## Control of the density of GeSnPb5C5 (Cm) by biaxial strain in the (001) plane

We sought the biaxial strain in the (001) plane at which the density of GeSnPb5C5 (Cm) reaches 8.619 g/cm³, within 0.020 g/cm³, using PBEsol calculations in VASP 6.6.1. Runs can be performed at 0, +1, +2 and +3 %, and at no other setting.

The first run, at 0 %, gave 9.008 g/cm³. So far the result is too high. It is known that stretching a crystal usually lowers its density. The search therefore moves to +1 %. There the value is 8.872 g/cm³. The last two runs define a straight line that meets the target at roughly +2.9 %. The nearest setting we could use was +3 %, and it gave 8.610 g/cm³. This lies within the tolerance of the target value. No further runs are needed.

The following table summarizes every run in the sequence in which it was carried out.

| strain (%) | density (g/cm³) |
|---|---|
| 0 | 9.008 |
| 1 | 8.872 |
| 3 | 8.610 |